# Matching a required effective hole mass within a set of crystals of two elements

The task was to find which of 11 crystals of two elements has an effective hole mass of 2.22 mₑ, within 0.04 mₑ. The effective hole mass was calculated for one candidate at a time with revPBE in SIESTA. Previously calculated band gaps of the candidates are listed below.

| candidate | band gap (eV) |
|---|---|
| InP (zinc blende) | 0.447 |
| Nb3N5 (Cmcm) | 0.760 |
| TiO2 (P2_1/c) | 2.322 |
| AlP (zinc blende) | 1.719 |
| MgTe (wurtzite) | 2.499 |
| ZrO2 (rutile) | 3.477 |
| BP (zinc blende) | 1.387 |
| Al4C3 (R-3m) | 1.300 |
| Ta3N5 (Cmcm) | 1.250 |
| InP (wurtzite) | 0.457 |
| SiC (zinc blende) | 1.431 |

The choice was guided by earlier results for crystals of two elements, among which a larger band gap mostly went with a larger effective hole mass. SiC was calculated first. Its effective hole mass came out at 0.50 mₑ. With the result too low, the search moved to a larger band gap: ZrO2 (3.477 eV), which gave 2.25 mₑ. The requirement was met, and no further crystals were examined.